### Strain along [1-100] under uniaxial stress needed for a given transverse strain in AlBP2 (P3m1)

The question here is at which strain along [1-100] under uniaxial stress the transverse strain of AlBP2 (P3m1) reaches −0.444 %, within 0.050 %. It is answered with LDA calculations in CP2K 2026.2. Calculations for this entry are available only at -3, -1.5, +1.5 and +3 %.

A first calculation at +1.5 % returns −0.237 %. Given that a crystal that is stretched in one direction usually shrinks across it, a result that is too high calls for a move toward +3 %. The run there gives −0.463 %. The result lies within the allowed deviation from the target, so the search ends after two runs. By interpolation, a setting of about +2.87 % would give exactly −0.444 %.